Searching crystals of three elements for a given band gap

Which of these 17 crystals of three elements has a band gap of 1.2 eV, within 0.2 eV? The band gap is calculated with TASK in GPAW, one candidate at a time. The crystal structures were relaxed with PBEsol before these calculations. Each candidate's mean atomic mass is already available, as listed here.

```
candidate                  mean atomic mass (u)
MgZnTe2 (R3m)                              86.2
InAlN2 (P-4m2)                             42.5
KZnSb (P6_3/mmc)                           75.4
SnPbO3 (cubic perovskite)                  74.8
Pb2SeS (P4/nmm)                           131.4
Al3BN4 (P6_3mc)                            18.5
ZnCdSe2 (R3m)                              83.9
HfPtSi (half-Heusler)                     133.9
Li8HfO6 (R-3)                              22.0
AlBP2 (P-4m2)                              24.9
TiPb2O4 (I4/mmm)                           75.2
PbZrO3 (cubic perovskite)                  69.3
KLaS2 (R-3m)                               60.5
Hf3Si3N8 (C2)                              52.3
PdTeS (Pca2_1)                             88.7
Li8TiO6 (R-3)                              13.3
Si4GeSn (I-4m2)                            50.6
```

The choice here is guided by earlier results for crystals of three elements, where a higher mean atomic mass has mostly come with a smaller band gap. Starting with InAlN2, the calculation gives 2.1 eV. That is above the target. Next comes KLaS2, with a higher mean atomic mass of 60.5 u, and it gives 4.0 eV. With KLaS2, the result went the wrong way. The mean atomic mass alone does not decide the outcome, and the search carries on. Since the result is above the target, a crystal with a higher mean atomic mass comes next. Pb2SeS, at 131.4 u, gives 1.2 eV. That matches 1.2 eV within the tolerance, so this crystal is the one sought, found after three runs.